## Setting the volume per atom of Si2GeO6 (C222) by adjusting the biaxial strain in the (001) plane

Question: at which biaxial strain in the (001) plane does the volume per atom of Si2GeO6 (C222) reach 15.095 Å³, within 0.010 Å³? Calculations with rigid-ion Morse in LAMMPS 22 Jul 2025 answer it. The only available settings are 0, +1, +2 and +3 %.

At 0 %, the first run gives 14.889 Å³.

Stretching a crystal usually gives it more volume. With the current value too low, the next setting is +2 %, which yields 15.098 Å³.

The target, 15.095 Å³, is reached within tolerance, so the search ends here after two runs.